### Matching a target electron affinity in SiO2 (P3_221) by varying the thickness of a film with (0001) faces

For SiO2 (P3_221), an electron affinity of 4.78 eV is wanted, within 0.01 eV. The thickness of a film with (0001) faces that gives it is found from PBE calculations in CP2K. No settings other than 7.4, 11, 14.7 and 18.4 Å can be used for the runs.

The starting point is 11 Å. There, 4.83 eV is found.

This is too high. From one run, the direction is not known. So a second run is made at 7.4 Å. It gives 5.02 eV.

The last change moved away from the target. So 14.7 Å is tried instead. The result is 4.78 eV.

With this, the tolerance is met after three runs. No further runs are made.